To find which of 12 sheets that contain sulfur reaches an electron affinity of 4.37 eV (within 0.08 eV), I ran HSE06 in VASP on one candidate after another. The structures were relaxed beforehand with PBE+D3(BJ), not with the method used for these values. I collected the band gap of the candidates from earlier calculations in this table:

\begin{tabular}{lrr}
\hline
candidate & form & band gap (eV) \\
\hline
Al2Cu2Bi2S3Cl8 & 2 layers & 2.26 \\
GaInSeS & single layer & 2.28 \\
Hf2SeS3 & 2 layers & 1.52 \\
Hf3TiS8 & 3 layers & 1.40 \\
Pt3SnS8 & single layer & 2.32 \\
HfTiS4 & 2 layers & 1.03 \\
InS & 3 layers & 2.07 \\
HfSnS4 & 2 layers & 1.08 \\
Hf2TiSnS8 & 2 layers & 1.21 \\
HfSnSe2S2 & 2 layers & 0.18 \\
WMo3S8 & single layer & 2.40 \\
Cu2WS4 & 2 layers & 2.41 \\
\hline
\end{tabular}

In earlier results for sheets that contain sulfur, the ones with a larger band gap mostly had a smaller electron affinity, which is what I used here. The first candidate is Cu2WS4, and its electron affinity comes out as 4.04 eV. To bring the value up, InS is chosen for its smaller band gap (2.07 eV). Result: 4.39 eV. That matches 4.37 eV, so this is the crystal I was after, found in two runs.